### Looking through crystals that contain lanthanum for a given bulk modulus

Of 11 crystals that contain lanthanum, I want the one whose bulk modulus is 40.34 GPa, within 4.00 GPa. Calculations with SevenNet-0 in SevenNet are done for one candidate at a time. Earlier calculations provide the volume per atom for all candidates, listed here.

| candidate | structure | volume per atom (Å³) |
|---|---|---|
| KLaZr2O6 | Pmm2 | 14.788 |
| SrLaCu10 | P6/mmm | 15.888 |
| La5YO9 | R3 | 16.157 |
| LaScAl4 | Pmma | 20.445 |
| LaCeNi5Cu5 | Amm2 | 14.606 |
| LaYTa2O8 | C2 | 13.367 |
| SrLa3Bi2 | Immm | 35.609 |
| LaAl2Pb2 | P-3m1 | 28.747 |
| LiLaGeP2 | Pmmm | 19.873 |
| LaGa2BiO6 | P4/mmm | 11.961 |
| LaGdP2O8 | I-4m2 | 13.389 |

For crystals that contain lanthanum, those whose volume per atom is larger have mostly had a bulk modulus that is lower, according to earlier results. That guides which candidate comes next.

1. I start with LaGa2BiO6, which gives 174.06 GPa.
2. The result is above the target. I turn to a crystal with a larger volume per atom, LaAl2Pb2 (28.747 Å³), which gives 43.44 GPa.

That matches the target of 40.34 GPa, and the search stops after two runs.